Among 10 crystals of the NiAs type, we search for one with a net spin moment per atom of 1.60 μB within 0.20 μB, calculating each candidate separately with PBEsol in the unnamed plane-wave code. For each candidate, the mean nearest-neighbour distance was already available from earlier calculations:

| candidate | mean nearest-neighbour distance (Å) |
|---|---|
| MnAs | 2.456 |
| MnSb | 2.676 |
| SmGd | 3.578 |
| CrAs | 2.484 |
| CrTe | 2.760 |
| VSe | 2.553 |
| CrS | 2.374 |
| SmY | 3.568 |
| CrSb | 2.691 |
| NdSm | 3.560 |

Earlier results for crystals of the NiAs type show that those with a larger mean nearest-neighbour distance mostly have a larger net spin moment per atom. This was used to guide the choice of the next candidate.

1. For the first candidate, CrAs, the result is 1.12 μB.
2. Since the value is too low, the next candidate is VSe, with a larger mean nearest-neighbour distance of 2.553 Å. Its result is 1.01 μB.
3. The result for VSe moved away from the target, against the rule of thumb, so the mean nearest-neighbour distance is not all that counts. The search continues. Since the value is too low, the next candidate is CrSb, with a larger mean nearest-neighbour distance of 2.691 Å. Its result is 1.30 μB.
4. From a straight line through the last two results, the target should lie at a mean nearest-neighbour distance of about 2.834 Å. CrTe, at 2.760 Å, is the nearest of those left and gives 1.69 μB.

This crystal meets the target within the tolerance, which ended the search after four runs.